Sought is the biaxial strain in the (001) plane at which NbAlO4 (C2/m) has a mean nearest-neighbour distance of 1.8308 Å, within 0.0030 Å. Calculations with SevenNet-l3i5 in SevenNet 0.13.0 are used. The settings available for runs are limited to -4.5, -3, -1.5 and 0 %.

At 0 %, a value of 1.8830 Å is obtained. It is known that stretching a crystal usually moves its atoms apart. With the current value too high, -3 % was therefore chosen next, and 1.8471 Å was obtained. A straight line through the last two runs reaches the target at about -4.4 %. The nearest available setting is -4.5 %, which gives 1.8317 Å. This result lies within the tolerance of the target value, so no further runs were made.